At which strain along [010] under uniaxial stress does the volume per atom of MnCrSi2 (P2_1) come to 11.82 Å³ within 0.01 Å³? This was determined from a series of SevenNet-l3i5 calculations performed with SevenNet. Runs are available at 0, +1, +2 and +3 % and at no other settings.

A calculation at 0 % gives a value of 11.77 Å³. Given that stretching a crystal usually gives it more volume, and that the value found so far is too low, the search continues at +1 %. The result there is 11.82 Å³. This lies within the tolerance, and the search ends here.